Using GPAW with PBEsol, runs at several values of the thickness of a film with (101) faces are made until the mean nearest-neighbour distance of Al2Cu (I4/mcm) is within 0.001 Å of 2.496 Å. Runs are available only at the following settings: 3.7, 5.6, 7.5 and 9.4 Å.

The first calculation is done at 3.7 Å and comes out at 2.469 Å. Since the first value, taken at one end of the available settings, was too low, the remaining candidates all lie on a single side. Next comes 5.6 Å, and it gives 2.473 Å. The direction was right, but the step was too small. At 7.5 Å, further along, the result is 2.496 Å. This is close enough to 2.496 Å, so no further runs are needed.

The table below lists all of these runs in the order in which they were made.

```
thickness (Å)  mean nearest-neighbour distance (Å)
3.7                                          2.469
5.6                                          2.473
7.5                                          2.496
```